### Finding the biaxial strain in the (11-20) plane that gives Ti2NbAlRu4 (R-3m) a target density

Using UPET 0.3.1 at the PET-OMat-S level, we search for the biaxial strain in the (11-20) plane that brings the density of Ti2NbAlRu4 (R-3m) to 8.55 g/cm³ within 0.01 g/cm³. Within this study, simulations are restricted to -0.8, 0, +0.8 and +1.6 %.

Starting from 0 %, the result is 8.71 g/cm³. Because stretching a crystal usually lowers its density, a result that is too high points to +0.8 % as the next setting. This run gives 8.63 g/cm³. From a straight line through the two latest results, the target lies near +1.60 %. We use +1.6 %, the closest setting, and obtain 8.55 g/cm³. Since this matches the target of 8.55 g/cm³ within the tolerance, no further runs are needed.